The task is to find, among 13 crystals of space group P3, one whose maximum zone-centre phonon frequency without LO shift equals 952.4 cm⁻¹ within 40.0 cm⁻¹. Each candidate is calculated in turn with UPET at the PET-OMAD-S level.

Values of the mean nearest-neighbour distance are available for all candidates from earlier calculations. They are set out in the following table.

| candidate | mean nearest-neighbour distance (Å) |
|---|---|
| ZrSi2GeO8 | 1.66 |
| TiSi2GeO8 | 1.65 |
| WSi2GeO8 | 1.66 |
| La3Ga2TlPb3 | 2.98 |
| Si2GeSnO8 | 1.66 |
| Si3Ge3N8 | 1.76 |
| HfSi2GeO8 | 1.66 |
| Hf4Ta5NbSi6 | 2.63 |
| Hf4TiTa5Si6 | 2.62 |
| Ge7Pb5 | 2.61 |
| Si5Ge7 | 2.38 |
| Hf4Ta5MoSi6 | 2.62 |
| Hf4Ta5VSi6 | 2.61 |

The choice is guided by earlier results for crystals of space group P3, in which the maximum zone-centre phonon frequency without LO shift is mostly lower where the mean nearest-neighbour distance is larger.

A first calculation is made for La3Ga2TlPb3, giving 146.8 cm⁻¹.

As the value lies below the target, Si3Ge3N8 is selected, having a smaller mean nearest-neighbour distance of 1.76 Å. It gives 960.9 cm⁻¹.

The target, 952.4 cm⁻¹, is met by this crystal, which is therefore the one sought.